SnO2 (rutile): the biaxial strain in the (110) plane that gives a minimum optical phonon frequency of 78 cm⁻¹ within 6 cm⁻¹ is sought. Each run uses LDA in CP2K 2026.2. Only -2, -1, 0, +1 and +2 % are open for calculation.

The starting run, at 0 %, yields 95 cm⁻¹. Too high, and the direction is not yet known. Second run at +2 %: 117 cm⁻¹. Drawing a line through the last two results gives about -1.5 %. At -2 % the result is 19 cm⁻¹. Between -2 % and 0 % the target is crossed, so -1 % is tried: 63 cm⁻¹. The target of 78 cm⁻¹ is bracketed by the neighbouring settings -1 % and 0 %, yet both results miss the tolerance. The nearer one is -1 %, giving 63 cm⁻¹. A straight line between them reaches 78 cm⁻¹ at about -0.5 %. No available setting meets the target.